Here we search for the pressure that gives KScHf2O6 (Amm2) a lattice parameter a of 8.04 Å, with a tolerance of 0.01 Å, by running PET-MAD-S 1.6 calculations in UPET 0.3.1. Runs are available at 0, 5, 10 and 15 GPa and at no other settings.

Our starting point is 0 GPa, which gives 8.16 Å. A value that is too high can be corrected with some basic physics: pressure usually shortens the lattice parameters. So we move to 10 GPa. This gives 8.04 Å. That result is close enough to 8.04 Å, and we can stop.